Search among crystals that contain tellurium for a given band gap

I want to find which of the 8 crystals that contain tellurium reaches a band gap of 0.364 eV, within 0.040 eV. To answer this I calculate one candidate at a time with revPBE+D3(BJ) in VASP 6.6.1.

I start from the mean atomic mass, which is available for all candidates:

| candidate | mean atomic mass (u) |
|---|---|
| Al2TeSe (R3m) | 65 |
| InTe (rock salt) | 121 |
| ZnHgTeS (R3m) | 106 |
| Ga2TeSe (P-3m1) | 87 |
| Sb8Te10SeS (P-1) | 118 |
| Ga2TeSe (R3m) | 87 |
| ZnCdTeSe (R3m) | 96 |
| Sb4Te5S (P-1) | 116 |

Earlier results for crystals that contain tellurium show that those with a higher mean atomic mass mostly have a smaller band gap. This relation guides the choice among the candidates. For Al2TeSe, the first candidate, I get 0.906 eV. That is too high, so the next candidate should have a higher mean atomic mass. I chose Ga2TeSe (P-3m1), whose mean atomic mass is 87 u. It gives 0.391 eV. That is within tolerance of the target, so this is the crystal the search was for.